**Searching crystals that contain gallium for a chosen minimum direct gap**

The question: which of 11 crystals that contain gallium has a minimum direct gap of 2.916 eV, within 0.100 eV? The minimum direct gap is calculated with LDA in CP2K 2026.2, for one candidate at a time. The geometries come from an earlier relaxation with PBEsol.

The mean atomic mass of each candidate is known in advance. Here it is.

```json
[
  {"candidate": "ScGa3O6", "structure": "P-3m1", "mean atomic mass (u)": 35.01},
  {"candidate": "GaPN2O", "structure": "Cm", "mean atomic mass (u)": 28.94},
  {"candidate": "Ga5As4P", "structure": "R3m", "mean atomic mass (u)": 67.93},
  {"candidate": "AlGa5As6", "structure": "Cm", "mean atomic mass (u)": 68.76},
  {"candidate": "GaN", "structure": "zinc blende", "mean atomic mass (u)": 41.87},
  {"candidate": "Al2GaInN4", "structure": "P3m1", "mean atomic mass (u)": 36.82},
  {"candidate": "GaIn2BN4", "structure": "P3m1", "mean atomic mass (u)": 45.78},
  {"candidate": "Sc2Al2GaInN6", "structure": "C2", "mean atomic mass (u)": 34.37},
  {"candidate": "Ga2InBiO6", "structure": "R3", "mean atomic mass (u)": 55.92},
  {"candidate": "ScAl3Ga2N6", "structure": "P3m1", "mean atomic mass (u)": 29.12},
  {"candidate": "Ga5InP6", "structure": "Pmm2", "mean atomic mass (u)": 54.11}
]
```

Among crystals that contain gallium, a higher mean atomic mass mostly goes with a smaller minimum direct gap. We use this to choose the next candidate.

First up is Ga5As4P, with a result of 0.451 eV.

A lower mean atomic mass should bring the value up. So we try ScGa3O6, at 35.01 u. The result is 2.320 eV.

The result is below the target. We move to GaPN2O, with a lower mean atomic mass of 28.94 u. Its result is 3.623 eV.

A straight line through the last two results puts the target at a mean atomic mass of about 32.23 u. Of the candidates left, Sc2Al2GaInN6 comes nearest, at 34.37 u, and it gave 1.994 eV.

Drawing a straight line through the last two results suggests a mean atomic mass of about 31.30 u. Next is ScAl3Ga2N6, which comes nearest with 29.12 u. It returns 2.939 eV.

This crystal meets the target of 2.916 eV. The search is complete.